# Matching a set formation energy across crystals that contain titanium

Among 10 crystals that contain titanium, one with a formation energy of -1.6483 eV/atom is sought. The tolerance is 0.0500 eV/atom. Calculations run one by one with UPET and PET-MAD-S 1.6.

Earlier calculations provide the volume per atom for all candidates. The table gives them.

| candidate | structure | volume per atom (Å³) |
|---|---|---|
| TiTaNbC3 | I4mm | 10.88 |
| Ba2Ti2N3F3 | Cm | 14.46 |
| ZrTi2TaSi4 | Pmmm | 15.70 |
| TiNbN2 | P4/mmm | 10.19 |
| Ti2NbRu4W | Pmmm | 14.94 |
| TiVAl2 | P4/mmm | 15.24 |
| Ti3VWSi3 | P6_322 | 14.68 |
| ZrTiH2 | Pm | 11.50 |
| Ti4BN3 | Pm-3m | 9.95 |
| HfTiGe2 | Pmma | 17.18 |

For crystals that contain titanium, the volume per atom and the formation energy tend to rise together. A larger volume per atom usually means a higher formation energy. The search uses this pattern. Candidate one is TiVAl2. The calculated value is -0.3519 eV/atom. The value is too high. The search moves to a smaller volume per atom. For TiTaNbC3, with 10.88 Å³, the result is -0.8604 eV/atom. The target is lower. Hence Ti4BN3 is tried, whose volume per atom is smaller at 9.95 Å³. Its value is -1.6708 eV/atom. This is the crystal sought. The search stops after three runs.